Goal for GaCo (CsCl type): find the strain along [110] under uniaxial stress at which its Fermi velocity reaches 3.271 ×10⁵ m/s, within 0.030 ×10⁵ m/s. We calculate this with WC in Elk. All geometries had been relaxed with PBE before this step. The available settings are limited to -3.6, -2.4, -1.2 and 0 %, and the answer must be sought among these.

Starting point 0 %, result 2.643 ×10⁵ m/s. Since the first run already used an extreme setting and its value was too low, the search can only move one way. -2.4 % is next and gives 2.963 ×10⁵ m/s. The last step went the right way but not far enough, so we went on to -3.6 %. It gives 3.256 ×10⁵ m/s. This falls within the tolerance of the target, and the search ends after three runs.